Search over share of K replaced by Na for the target lattice parameter a of K3CoF6 (Fm-3m)

The goal is the share of K replaced by Na that brings the lattice parameter a of K3CoF6 (Fm-3m) to 8.718 Å, with a tolerance of 0.020 Å. The runs use PBEsol in VASP 6.6.1. Our setup supports runs at 0, 33.3, 66.7 and 100 % only.

The first run, at 100 %, gives 8.096 Å.
The opening run at the extreme setting falls short of the target. This leaves settings on one side only, and 33.3 % comes next, with a result of 8.680 Å.
The result moves toward the target but falls short, so we continue to 0 % and obtain 8.726 Å.
With the result inside the tolerance around the target of 8.718 Å, the search finishes after three runs.